**A survey of crystals of three elements for a target minimum direct gap**

The question is which of 12 crystals of three elements has a minimum direct gap of 0.85 eV, to within 0.10 eV. The minimum direct gap is calculated for one candidate at a time with VASP 6.6.1 at the PBE+D3 level. The geometries used here are those obtained from an earlier relaxation with PBE. The following table lists the known mean atomic mass of all candidates.

| candidate | mean atomic mass (u) |
|---|---|
| InAlN2 (P3m1) | 42.45 |
| Cs2SnI6 (Fm-3m) | 127.33 |
| Al3As2P (P3m1) | 43.63 |
| Hg4PbS5 (Imm2) | 116.99 |
| Ga5AsP4 (I-4m2) | 54.74 |
| Cd6HgTe7 (R3m) | 126.30 |
| Ge2Se3S (C2) | 69.04 |
| K3BrCl2 (Immm) | 44.68 |
| CsLaS2 (R-3m) | 83.98 |
| Na4SiO4 (P-1) | 20.45 |
| GeSnO4 (Cmmm) | 42.56 |
| Na5AgF6 (P2/m) | 28.07 |

Which candidate to try is decided with reference to crystals of three elements, for which earlier work shows that a higher mean atomic mass is mostly accompanied by a smaller minimum direct gap.

Starting with Ga5AsP4, one obtains a minimum direct gap of 1.25 eV. The next candidate, Ge2Se3S, has a higher mean atomic mass, namely 69.04 u, since the last result was too high. Its value is 1.85 eV. Contrary to the rule of thumb, Ge2Se3S has moved away from the target, and so the mean atomic mass cannot be the only factor. We carry on with the remaining candidates. To lower the result, a candidate with a higher mean atomic mass is needed, and CsLaS2 (83.98 u) is calculated next, giving 2.68 eV. The calculation for CsLaS2 runs counter to the rule of thumb and takes the result further from the target. Clearly, the mean atomic mass is not the whole story, and the search continues. Being too high, the result points towards a higher mean atomic mass. The choice falls on Cs2SnI6 (127.33 u), which gives 0.26 eV. Joining the last two results by a straight line suggests a mean atomic mass near 116.76 u. Among those left, Hg4PbS5 (116.99 u) is the nearest and gives 0.84 eV. The result agrees with the target of 0.85 eV to within the tolerance, so this crystal is the one required.